### Setting the mean nearest-neighbour distance of Li2AgSb (Cmcm) by biaxial strain in the (001) plane

The aim is to find the biaxial strain in the (001) plane at which Li2AgSb (Cmcm) has a mean nearest-neighbour distance of 2.8052 Å to within 0.0020 Å, using PBE in VASP. Only 0, +0.8, +1.6 and +2.4 % can be used as settings for the runs.

A first calculation at 0 % yields 2.7859 Å.
The current value is too low. As stretching a crystal usually moves its atoms apart, +1.6 % is the sensible next step, and it gives 2.8105 Å.
Since 0 % and +1.6 % bracket the target, the next run is at +0.8 %, which gives 2.7983 Å.
No setting meets the tolerance. The target of 2.8052 Å lies between the results for the neighbouring settings +0.8 % and +1.6 %, but neither is close enough. The closer is +1.6 %, at 2.8105 Å. A straight line between the two results reaches the target at about +1.25 %.